I need the strain along [11-20] under uniaxial stress at which ZnCdTe2 (P3m1) has a minimum direct gap of 0.386 eV, with a tolerance of 0.005 eV. To find it I ran rev-vdW-DF2 calculations in CP2K 2026.2 at several settings. Only the following settings can be run: -3, -2, -1 and 0 %.

Starting point: 0 %, with a result of 0.457 eV.

The first run was at the end of the setting range, and its value was too high. With only one direction left, I moved to -2 %, which gave 0.389 eV.

That meets the target within tolerance. I ended the search after two runs.